The aim here is to find the biaxial strain in the (100) plane at which Si2SnO6 (C222) attains a band gap of 3.283 eV, to within 0.030 eV. The band gap is computed with PW91 in SIESTA. The structures used here had previously been relaxed with PBE. No settings other than -1.5, 0, +1.5 and +3 % were considered in the runs.

The first run, at 0 %, gives 3.163 eV.

The value is too low, but with only one point the direction is unclear. A run at +1.5 % gives 2.986 eV.

Fitting a straight line to the last two results gives an estimate of about -1.0 %. The nearest available choice is -1.5 %, where the calculation returns 3.276 eV.

This meets the target of 3.283 eV within the tolerance, which concludes the search after three runs.